Selection from crystals that contain bismuth by density of states at the Fermi level

The search covers 9 crystals that contain bismuth, with a target density of states at the Fermi level of 0.20 states/eV per atom and a tolerance of 0.01 states/eV per atom. Calculations are made with r2SCAN in the unnamed plane-wave code, one candidate at a time. The crystal structures were relaxed with PBEsol before these calculations. The mean atomic mass, already known for each candidate, is listed below.

| candidate | structure | mean atomic mass (u) |
|---|---|---|
| VPb2BiO6 | P4/mmm | 77 |
| TaPb2BiO6 | P4/mmm | 90 |
| Ba2VBiO6 | Pm | 63 |
| Sr2Mn2ZnBi3 | I4mm | 122 |
| Pb2BiPO6 | P4/mmm | 75 |
| Nd2GaAu2Bi | P-6m2 | 160 |
| Gd2GaAu2Bi | P-6m2 | 165 |
| NbPb2BiO6 | P4/mmm | 81 |
| Pb2BiAsO6 | P4/mmm | 79 |

For crystals that contain bismuth, earlier calculations indicate that the density of states at the Fermi level is mostly higher where the mean atomic mass is higher. Candidates are selected with this in mind. Nd2GaAu2Bi is calculated first, giving 1.51 states/eV per atom. Too high. A lower mean atomic mass is chosen next, that of Ba2VBiO6 (63 u), which yields 0.20 states/eV per atom. With two runs made in total, this crystal is identified as the one sought.